Screening crystals that contain hafnium by minimum direct gap

The target is a minimum direct gap of 1.51 eV, with a tolerance of 0.09 eV, among 10 crystals that contain hafnium. Each candidate is calculated separately with PBE in CP2K 2026.2.

Earlier calculations already provide the formation energy of all candidates:

| candidate | formation energy (eV/atom) |
|---|---|
| Ba2HfTiO6 (Pmm2) | -3.26 |
| NaLaHf2O6 (P4/mmm) | -3.30 |
| Zr2HfTiS8 (I-42m) | -1.31 |
| HfTiO4 (Pmn2_1) | -3.26 |
| HfTi2GeO8 (Pmmm) | -2.74 |
| SrZrHfSnO6 (R3m) | -2.91 |
| SrHfS3 (cubic perovskite) | -1.77 |
| HfZnP2 (R3m) | -0.47 |
| BaHfS3 (P3m1) | -1.62 |
| HfTiO4 (P-4m2) | -3.21 |

Among crystals that contain hafnium, a higher formation energy has mostly gone with a smaller minimum direct gap in earlier results, so the next candidate is chosen accordingly.

1. First up is HfTiO4 (Pmn2_1). Its minimum direct gap comes out at 3.45 eV.
2. The last result lies above the target. Going to a higher formation energy, the choice is Zr2HfTiS8 with -1.31 eV/atom, giving 0.70 eV.
3. A straight line through the last two results puts the target at a formation energy of about -1.88 eV/atom. Of the remaining candidates, SrHfS3 comes closest with -1.77 eV/atom, and it gives 1.27 eV.
4. Since the value falls short, a candidate with a lower formation energy comes next. That is HfTi2GeO8 (-2.74 eV/atom), which gives 1.55 eV.

That matches the target within the tolerance, so the search stops with this crystal.